I searched for the pressure that gives CoHSe2 (Cmcm) a lattice parameter b of 15.2296 Å, accepting a deviation of 0.0300 Å. All runs used PBEsol with SIESTA. The available settings are limited to 0, 2.5, 5 and 10 GPa, so the answer has to be taken from among these.

At 0 GPa, the calculation gives 15.5399 Å.

Because pressure usually shortens the lattice parameters, and the current value is too high, the appropriate next step is 5 GPa. The run there gives 15.2413 Å. With the result inside the tolerance, the search stops at this point.